Using SevenNet 0.13.0 with SevenNet-l3i5, we vary the share of Ga replaced by Al for Ga3InO6 (R3) until its lattice parameter a comes to 5.19 Å, within 0.01 Å. Only the settings 0, 33.3, 66.7 and 100 % can be computed, and the search is restricted to them.

The search begins at 66.7 %, which gives 5.07 Å.
The result falls short of the target. To find the direction, we run at 100 % and obtain 5.00 Å.
A linear estimate from the last two runs puts the target near 10 %. We run at 0 %, the closest available setting, and obtain 5.19 Å.
This is within the tolerance, so the search stops here.